Which of the crystals of two elements has the wanted density

Goal: a density of 17.04 g/cm³, within 0.40 g/cm³. Candidates: 15 crystals of two elements. Method: rev-vdW-DF2 in CP2K 2026.2, one candidate per run.

For every candidate, the mean atomic mass is already available:

```
candidate	mean atomic mass (u)
HgSe (P3_221)	139.8
CO2 (Pnma)	14.7
BN (zinc blende)	12.4
AlW (Cmmm)	105.4
Ca2N (R-3m)	31.4
LuMg3 (Cu3Au type)	62.0
HfSe2 (CdI2 type)	112.1
MoC (zinc blende)	54.0
HfAu2 (I4/mmm)	190.8
HfO2 (Pca2_1)	70.2
Nb3Ir (Pm-3n)	117.7
HfN (wurtzite)	96.2
GeS (Pnma)	52.3
InPd (CsCl type)	110.6
WS2 (P6_3mc)	82.7
```

Earlier results for crystals of two elements help here. In these, the density is mostly higher when the mean atomic mass is higher. The first candidate is LuMg3. Its density comes out as 4.23 g/cm³. That is too low. So a crystal with a higher mean atomic mass is next: HfAu2, with 190.8 u. It gives 17.31 g/cm³. This is the crystal we were looking for.